This section describes a search for the biaxial strain in its plane that brings the electron affinity of InSe (single layer) to 4.40 eV, within 0.02 eV. All runs use PBE in ABINIT. Calculations are available only at the following settings: -1.5, -0.75, 0, +0.75 and +1.5 %.

Starting at 0 %, the value obtained is 4.58 eV. This is too high. Since a single run does not show in which direction to move, a second run is made at −0.75 %, giving 4.49 eV.

Fitting a straight line to the two most recent runs gives an estimate of about −1.50 %. The nearest setting that can be used is −1.5 %, where the result is 4.41 eV. This result is within the tolerance, and the search ends after three runs.